# Finding a target band gap among crystals that contain yttrium

The question is which of 12 crystals that contain yttrium comes within 0.200 eV of a band gap of 4.137 eV. Calculations with r2SCAN in VASP check one candidate at a time. The crystal structures come from an earlier relaxation with PBE.

For every candidate, the mean atomic mass is known in advance:

| candidate | structure | mean atomic mass (u) |
|---|---|---|
| Y2GeS4 | I-4m2 | 54.1 |
| LuY2ScO6 | P3m1 | 49.4 |
| YSbTe4 | P-6m2 | 120.2 |
| YN | rock salt | 51.5 |
| YNbO4 | P2/c | 41.0 |
| YPbPTe | P4/mmm | 113.7 |
| Y2GaInO6 | P-6m2 | 45.8 |
| Y2C | R-3m | 63.3 |
| YSbO4 | P2/c | 45.8 |
| YGaIn2N4 | Cm | 55.5 |
| Y2AlAg5 | R-3m | 93.0 |
| SrYGaO4 | I4mm | 44.3 |

Earlier results for crystals that contain yttrium show a trend: as the mean atomic mass grows, the band gap mostly falls. This trend steers the choice of the next candidate.

For YPbPTe, the first candidate, the calculation gives 0.157 eV. The value is too low. Next comes LuY2ScO6, with a lower mean atomic mass of 49.4 u, and it gives 4.108 eV. This crystal is the one the search looks for, and the search ends after two runs.